There are 16 films with (001) faces that contain oxygen. We need one with an ionisation energy of 5.29 eV within 0.09 eV. Each candidate is run separately with PBE in Quantum ESPRESSO.

Mean nearest-neighbour distance for each candidate, known from earlier calculations:

```
candidate     crystal structure    film  mean nearest-neighbour distance (Å)
LaNbO4(001)              I4_1/a   5.9 Å                               1.9515
ZrSO(001)                 P2_13  11.5 Å                               2.1921
HfO2(001)              I4_1/amd  13.2 Å                               2.0679
CaMoO4(001)              I4_1/a   5.8 Å                               1.8726
HfSnO4(001)              P2_1/c   8.1 Å                               2.0171
ZnSn2O5(001)               Cmcm   5.2 Å                               1.9832
LiInO2(001)            I4_1/amd   4.8 Å                               2.1660
HfTiO4(001)                C2/m  19.6 Å                               1.9106
ZrSiO4(001)              I4_1/a   5.3 Å                               1.7394
MgHf2O5(001)               Cmcm  10.5 Å                               1.9744
LuNbO4(001)                P2/c  10.5 Å                               1.9413
TaNO(001)                  C2/m  19.3 Å                               1.9505
GeO2(001)              P4_12_12   5.5 Å                               1.7144
MgGeO3(001)                C2/c   7.7 Å                               1.7968
MgTi2O5(001)               Cmcm  15.2 Å                               1.8679
TiO2(001)              I4_1/amd   4.9 Å                               1.9335
```

For films with (001) faces that contain oxygen, earlier results show a trend: those with a larger mean nearest-neighbour distance mostly have a lower ionisation energy. The search uses this. We start with TiO2(001). Result: 6.18 eV. Too high, so we look for a larger mean nearest-neighbour distance. HfO2(001) has 2.0679 Å. It gives 5.90 eV. Too high. Next is a crystal with a larger mean nearest-neighbour distance: LiInO2(001), at 2.1660 Å. It gives 5.29 eV. The target was 5.29 eV. This crystal meets it, so the search stops.